Target: a band gap of 3.422 eV for CaO (rock salt), within 0.004 eV. Setting: shear strain between [110] and [001]. Method: LDA in FLEUR. The structures come from an earlier relaxation with r2SCAN. Calculations are available only at 0, +1.5, +3 and +4.5 %.

At +4.5 %, the result is 3.393 eV. The search began at an end of the available settings. That result falls short of the target. The next candidate is +1.5 %, on the only side left. It yields 3.454 eV. A straight line through the last two points meets the target near +3.1 %. We take +3 %, the nearest setting, which gives 3.424 eV. It matches the target of 3.422 eV within the tolerance. No further runs are needed.